Screening crystals that contain phosphorus for a given effective hole mass

Using VASP 6.6.1 with mBJ, we calculate the effective hole mass of one candidate at a time until one of the 12 crystals that contain phosphorus comes within 0.01 mₑ of 0.42 mₑ. Keep in mind that the structures were not relaxed with the same method: the relaxation was done with PBE.

Before starting, it helps to look at what is already known. The band gap of each candidate has been calculated before and is given below.

| candidate | band gap (eV) |
|---|---|
| B6As2PN3 (P31m) | 0.67 |
| Ga6SbAs4P (R3) | 1.08 |
| Al3InP4 (R3m) | 1.93 |
| Al4AsP3 (P-4m2) | 2.20 |
| AlGa2SbP2 (P3m1) | 0.48 |
| GaInP2 (R3m) | 1.50 |
| Ga4AsP3 (Amm2) | 2.10 |
| PbSbPO6 (P312) | 3.75 |
| In6P5N (C222) | 0.81 |
| AlGa2As2P (Imm2) | 2.04 |
| In4SbAsP2 (P-42m) | 0.44 |
| Al5Sb2As2P (Cm) | 1.54 |

The search is guided by a trend seen in earlier results for crystals that contain phosphorus, where a larger band gap mostly goes with a larger effective hole mass. The first candidate is AlGa2SbP2, and its effective hole mass comes out as 0.27 mₑ. To bring the result up, we pick a crystal with a larger band gap, namely GaInP2 at 1.50 eV. The calculation gives 0.27 mₑ. Too low. We therefore choose Al4AsP3, with a larger band gap of 2.20 eV, and obtain 0.42 mₑ. That is within the tolerance, so this crystal is the one we wanted.